Adjusting biaxial strain in its plane to reach a target band gap in BiSbTeSe2 (single layer)

To find the biaxial strain in its plane that gives BiSbTeSe2 (single layer) a band gap of 1.098 eV (within 0.009 eV), we ran a series of rSCAN calculations in GPAW 26.7.0. The structures used here were first relaxed with PBEsol. The tabulated values were then calculated on those fixed structures. Keep in mind that the calculations are available at 0, +0.75, +1.5 and +2.25 % and at no other settings.

A first calculation at 0 % returns 1.157 eV. Starting from an extreme setting, the first result was too high. Settings on that side are exhausted by definition, so we move inward to +1.5 %. The result there is 1.040 eV. A linear estimate from the last two runs puts the target near +0.76 %. We run at +0.75 %, the closest available setting, and get 1.098 eV. That meets the target within the tolerance, which ends the search after three runs.